## Search for a target formation energy among crystals that contain boron

Among 15 crystals that contain boron, a crystal is sought whose formation energy equals 0.5582 eV/atom, within 0.0600 eV/atom. Each candidate is calculated in turn with rev-vdW-DF2 in Quantum ESPRESSO. Values of the mean nearest-neighbour distance, taken from earlier calculations, are shown for every candidate in the table.

```
candidate	mean nearest-neighbour distance (Å)
BN (WC type)	1.8134
InB3As2N2 (Pmm2)	1.6709
B2SbN3 (R-3c)	1.5955
B3AsN2 (Cm)	1.5659
BSbN2 (P3m1)	1.8193
GaBAsN (P-6m2)	1.9068
BN (Fmm2)	1.4501
B4P3N (Imm2)	1.6446
Ga2B2PN3 (Pmm2)	1.7099
AlB3N4 (P-6m2)	1.5667
B6SbN5 (P-62m)	1.5429
B6PN5 (R32)	1.5015
AlB2N3 (C2/m)	1.4946
InBN2 (P-3m1)	1.8401
InB5As6 (Amm2)	2.0095
```

Previous results show a trend within crystals that contain boron: a larger mean nearest-neighbour distance mostly goes with a higher formation energy. The search uses this to choose.

1. First in line is Ga2B2PN3. Its calculated formation energy is -0.0678 eV/atom.
2. A larger mean nearest-neighbour distance is needed after this low result, and InBN2, at 1.8401 Å, is calculated next, giving 0.2388 eV/atom.
3. Joining the last two results by a straight line gives a mean nearest-neighbour distance of roughly 1.9757 Å for the target. With a mean nearest-neighbour distance of 2.0095 Å, InB5As6 is the closest of those left, and its result is 0.5945 eV/atom.

With this value inside the tolerance, the search is complete after three runs.